This section finds, by rev-vdW-DF2 calculations in VASP 6.6.1, the biaxial strain in the (0001) plane at which the volume per atom of NbWS4 (P-6m2) comes within 0.050 Å³ of 18.796 Å³. Calculations are available only at -1.6, -0.8, 0, +0.8 and +1.6 %.

An initial calculation at 0 % gives 18.572 Å³.

The result is too low. The next setting, +1.6 %, was taken on the side indicated by the fact that stretching a crystal usually gives it more volume. It gave 19.086 Å³.

A straight line through the last two runs reaches the target at about +0.70 %. The nearest available setting is +0.8 %, which gives 18.829 Å³.

This is within the tolerance of the target, and the search ends.